For Ti5Te4 (I4/m), we want to find the pressure at which the lattice parameter c comes to 3.6004 Å, within 0.0070 Å. We answer this with calculations using PBE in VASP. To answer this, we work with a short list of settings: 0, 2, 4 and 8 GPa. No other settings can be used for the runs.

The first run, at 0 GPa, gives 3.7298 Å. The value so far is too high. We know that pressure usually shortens the lattice parameters, so the next setting should lie on the side this points to. We try 4 GPa, which gives 3.6568 Å.

A straight line through the last two runs reaches the target at about 7.1 GPa. The nearest setting available is 8 GPa, and it gives 3.5992 Å. This is within the tolerance, so we stop. In total the search needed three runs.